At what share of Se replaced by S does the mean nearest-neighbour distance of W3TeSe5 (single layer) equal 2.4364 Å to within 0.0060 Å? This is determined by Stillinger-Weber calculations in LAMMPS. Calculations are available only at the following settings: 0, 40, 60, 80 and 100 %.

The search begins at 100 %, where the value obtained is 2.4188 Å.

With 80 %, the next run gives 2.4374 Å. This setting was chosen because the first run, made at the outermost available setting, gave a value below the target, which leaves settings on one side only.

The result lies within the tolerance, so the search ends here.

By interpolation, the setting for exactly 2.4364 Å is about 81.1 %.